### Finding the biaxial strain in the plane normal to [001] at which BN (zinc blende) has the desired band gap

For BN (zinc blende), the biaxial strain in the plane normal to [001] is sought at which the band gap equals 4.96 eV to within 0.02 eV. The calculations use r2SCAN in the unnamed code. Runs may be made at -3, -2.5, -2, -1.5, -1, -0.5 and 0 %. No other settings are possible.

The first run, at 0 %, gives 5.00 eV. Since the first run was made at an extreme setting and returned a value that was too high, the search can continue in one direction only. The next run used −0.5 % and gave 4.95 eV. The result lies within the tolerance of the target value, so the search is complete after two runs.